Matching a target mean nearest-neighbour distance within crystals that contain barium

This brief looks among 10 crystals that contain barium for one with a mean nearest-neighbour distance of 2.79 Å, with a tolerance of 0.02 Å. Runs use SevenNet-0 in SevenNet 0.13.0, one candidate at a time.

Known values of the mean atomic mass for the candidates:

```
candidate      structure  mean atomic mass (u)
BaZr2PbO6           Pmm2                 62.30
Ba4Zr2Hf2S11O     I4/mmm                 72.87
Ba2ScTaO6         P4/mmm                 59.66
Ba2NbBiO6           Pmm2                 67.25
BaHfSnPbO6        P4/mmm                 73.77
BaCaO4              Cmmm                 40.23
BaSrTi2O6         P4/mmm                 41.67
BaCaHf2O6         P4/mmm                 63.04
BaSnSO2           P4/mmm                 64.02
Ba2CuTe3             P-6                120.17
```

Earlier results for crystals that contain barium show that those with a higher mean atomic mass mostly have a larger mean nearest-neighbour distance. I use this to guide the choice.

My first run is for BaZr2PbO6. The mean nearest-neighbour distance is 2.21 Å. Too low. I pick BaHfSnPbO6, with a higher mean atomic mass of 73.77 u, and get 2.25 Å. That is too low, so I turn to a crystal with a higher mean atomic mass: Ba2CuTe3, at 120.17 u. It gives 2.80 Å. It matches the target of 2.79 Å, and I stop after three runs.